Setting the biaxial strain in the (001) plane to reach a chosen c-axis product of resistivity and mean free path in LaS (rock salt)

At which biaxial strain in the (001) plane does the c-axis product of resistivity and mean free path of LaS (rock salt) come to 11.5 ×10⁻¹⁶ Ω m²? We accept results within 0.1 ×10⁻¹⁶ Ω m². The calculations use PBEsol in GPAW. The runs are limited to -2, -1, +1 and +2 %.

The first run is at +1 %. It gives 10.7 ×10⁻¹⁶ Ω m².

The value is too low. With only one run, we do not know which direction helps. We try −2 % next and get 11.5 ×10⁻¹⁶ Ω m².

This is within the tolerance, and the search is finished.